The following question is considered: at which pressure is a lattice parameter c of 23.80 Å obtained for ScInAsCl (R3m), within 0.04 Å? It is answered by calculations with r2SCAN+rVV10 in VASP. The settings open to calculation are restricted to 0, 2, 4 and 8 GPa.

The first run, at 0 GPa, gives 24.64 Å. Because the current result is too high and pressure usually shortens the lattice parameters, the search proceeds to 2 GPa. The value found there is 24.24 Å.

If the last two runs are joined by a straight line, the target is reached at about 4.2 GPa. The nearest setting that can be used is 4 GPa, where the value is 24.05 Å. From a straight line through the two most recent results, the target is expected at about 6.6 GPa. At 8 GPa, the closest setting available, 23.79 Å is obtained. At 8 GPa, a value of 23.79 Å is obtained, which meets the target. In all, four runs were required.